Target: a band gap of 2.6 eV, within 0.1 eV. Candidates: 13 crystals of 5 elements. Each is calculated with optB88-vdW in CP2K, one at a time. The crystal structures were relaxed beforehand with r2SCAN+D3(BJ).

For each candidate, the mean atomic mass is known in advance. The values are:

| candidate | mean atomic mass (u) |
|---|---|
| ZrHf2TeSe4S (Cm) | 102.64 |
| W2Mo2TeSe4S3 (Pm) | 91.60 |
| ZrHf2Te4SeS (Cm) | 118.85 |
| Te2H3C4NO (P-1) | 30.57 |
| HgH4C3I2N (P-1) | 46.22 |
| HgH4C3Br2N (P-1) | 37.68 |
| W2Mo2Te3Se4S (Pm) | 107.53 |
| H3C4S2NO (P-1) | 13.20 |
| HgH4C3NCl2 (P-1) | 29.60 |
| WMoTeSe2S (Pm) | 99.57 |
| H2C6S2I2O (P-1) | 31.38 |
| ZrHf2Te3Se2S (Cm) | 113.45 |
| HgH4C3NF2 (P-1) | 26.61 |

Earlier data on crystals of 5 elements show a trend. A higher mean atomic mass mostly comes with a smaller band gap.

1. First candidate: HgH4C3NCl2. Result: 2.8 eV.
2. The value is above the target, so we pick a higher mean atomic mass. HgH4C3Br2N has 37.68 u and gives 2.6 eV.

That is within the tolerance, so this crystal is the one sought. The search took two runs.